Using LDA in VASP 6.6.1, the strain normal to the plane of MgSiAs2 (I-42d) is calculated at several values of the biaxial strain in the (001) plane until it comes to 4.64 %, within 0.50 %. The available settings are -3, -1.5, +1.5 and +3 %. Runs at other values are not possible.

Starting at -1.5 %, the value comes out as 2.24 %. Current value: too low. Because a crystal that is stretched in a plane usually gets thinner across it, the search moves toward -3 %. Result: 4.35 %. Since this lies within the tolerance, the setting is accepted and the search ends.